Using PBEsol in VASP, we search for the pressure at which the volume per atom of Li2NbOsS6 (R-3) equals 16.6 Å³, give or take 0.1 Å³. Calculations are available only at 0, 2, 4, 6 and 8 GPa, so the answer has to be one of these settings.

At 0 GPa, the starting point, the result is 17.1 Å³. With the value too high, the relevant fact is that pressure lowers the volume per atom. Accordingly the next run uses 2 GPa, giving 16.6 Å³. We have thus reached 16.6 Å³ within the tolerance, and the search finishes here.